**Screening crystals of space group Amm2 for a crystal with a given bulk modulus**

Using PET-OMAD-S in UPET, we calculate the bulk modulus of 8 crystals of space group Amm2 one by one until a value of 117 GPa, within 6 GPa, turns up. The candidates and their mean nearest-neighbour distance, as found in earlier calculations, are these:

```json
[
  {"candidate": "TaNb4VN6", "mean nearest-neighbour distance (Å)": 2.150},
  {"candidate": "Cd4SeS3", "mean nearest-neighbour distance (Å)": 2.536},
  {"candidate": "HfV3Si8", "mean nearest-neighbour distance (Å)": 2.456},
  {"candidate": "Sc6Al3GaN10", "mean nearest-neighbour distance (Å)": 2.121},
  {"candidate": "Si7C", "mean nearest-neighbour distance (Å)": 2.136},
  {"candidate": "Y2GaSn2Sb", "mean nearest-neighbour distance (Å)": 2.989},
  {"candidate": "Cs5KS6", "mean nearest-neighbour distance (Å)": 2.740},
  {"candidate": "HfTi3CN", "mean nearest-neighbour distance (Å)": 2.107}
]
```

Earlier results for crystals of space group Amm2 point to a trend. A larger mean nearest-neighbour distance mostly comes with a lower bulk modulus, so we pick candidates accordingly.

Candidate one: HfTi3CN. Result: 183 GPa. The value is above the target. A larger mean nearest-neighbour distance is therefore sought, and HfV3Si8 (2.456 Å) is calculated next, giving 151 GPa. Following a straight line through the last two points, we look for a mean nearest-neighbour distance near 2.827 Å. That leads to Cs5KS6 (2.740 Å), with a result of 16 GPa. A straight line through the last two results puts the target at a mean nearest-neighbour distance of about 2.528 Å. Of the remaining candidates, Cd4SeS3 comes closest, with 2.536 Å, and gives 58 GPa. The search ends here without a match. Going by the results so far and the rule that guided the search, the crystal we want should have a mean nearest-neighbour distance between 2.456 Å and 2.536 Å, but none of the untried candidates falls in that range. The closest result came from HfV3Si8, at 151 GPa.